The question was which of 11 single layers had an electron affinity of 5.607 eV, within 0.100 eV. It was answered by PBEsol calculations in SIESTA, one candidate after another. Earlier calculations had already given the band gap for every candidate, as shown in the following table.

```
candidate   band gap (eV)
Bi4Sb2TeS8          0.700
HfBrN               1.986
PbSe                1.279
HfSn2Se6            0.239
BN                  4.514
GaS                 2.561
Hf2TiS6             0.485
TiBrN               0.505
ZrPtS4              1.112
Mg4I3Br5            4.008
ZrBrN               1.686
```

The choice of the next candidate was guided by earlier results for single layers: in these, a larger band gap was mostly found together with a smaller electron affinity. The search began with Bi4Sb2TeS8, whose electron affinity came out as 5.121 eV. The value fell short of the target, so the search moved to a smaller band gap, taking HfSn2Se6 (0.239 eV). It gave 5.749 eV. From the last two results, a straight line pointed to a band gap of about 0.343 eV. The remaining crystal closest to this was Hf2TiS6, with 0.485 eV. Its result was 5.546 eV. This was the crystal that had been looked for, and the search ended after three runs.